We need the biaxial strain in the (110) plane that brings the band gap of SiO2 (rutile) to 7.957 eV, within 0.050 eV. Runs are made with GLLB-SC in GPAW 26.7.0. Before these calculations, the structures were relaxed with PBEsol. The calculations cover 0, +1, +2 and +3 %. No other settings are available.

The first run is at 0 %. It gives 8.640 eV. Run one was made at an extreme setting and came out too high. That leaves settings on one side only. +2 % is next, with a result of 7.925 eV. The result is close enough to 7.957 eV. The search ends here, after two runs.